# Candidates among crystals that contain oxygen for a set density

The search covers 11 crystals that contain oxygen. The goal is a density within 0.10 g/cm³ of 9.36 g/cm³, computed with AM05 in SIESTA for one candidate after another.

The table lists the known mean atomic mass of every candidate.

| candidate | structure | mean atomic mass (u) |
|---|---|---|
| Bi2SeO2 | I4/mmm | 105.8 |
| La2CdSiO6 | R-3 | 51.4 |
| KCaZrNbO6 | F-43m | 35.9 |
| ScNbO4 | Cmmm | 33.6 |
| Zn4SeO3 | P-43m | 48.6 |
| TiGe2O6 | C222 | 32.1 |
| Sr2HfTaO6 | I4/m | 63.1 |
| CdSn3O4 | P3m1 | 66.6 |
| Al2GaInO6 | Cm | 33.5 |
| ZrTi3O8 | P2 | 30.2 |
| SrLi2Nb2O7 | I4/mmm | 33.3 |

The choice follows a trend from earlier results for crystals that contain oxygen: where the mean atomic mass is higher, the density is mostly higher as well. The first calculation, for La2CdSiO6, gives a density of 6.92 g/cm³. To raise the value, the next choice has a higher mean atomic mass: CdSn3O4, with 66.6 u, giving 5.90 g/cm³. Contrary to what its mean atomic mass suggests, the value for CdSn3O4 moved away from the target. Factors other than the mean atomic mass matter, and the search goes on. To raise the value, the next choice has a higher mean atomic mass: Bi2SeO2, with 105.8 u, giving 9.31 g/cm³. The result meets the target, so this crystal ends the search.